We look for the biaxial strain in the (100) plane that brings the Fermi velocity of TiPd (Pmma) to 2.53 ×10⁵ m/s, allowing a deviation of 0.02 ×10⁵ m/s. The runs are BEEF-vdW calculations carried out in VASP. Here the available settings are -1.2, 0, +1.2 and +2.4 %, and results exist for no others.

Starting at -1.2 %, the result is 2.87 ×10⁵ m/s. We started at one end of the available settings, and the value there is too high. Only the settings on the opposite side can help, so the next run uses +1.2 % and yields 2.63 ×10⁵ m/s. A straight line through the last two runs reaches the target at about +2.2 %. The nearest available setting is +2.4 %, which gives 2.53 ×10⁵ m/s. This meets the target of 2.53 ×10⁵ m/s within the tolerance, which ends the search.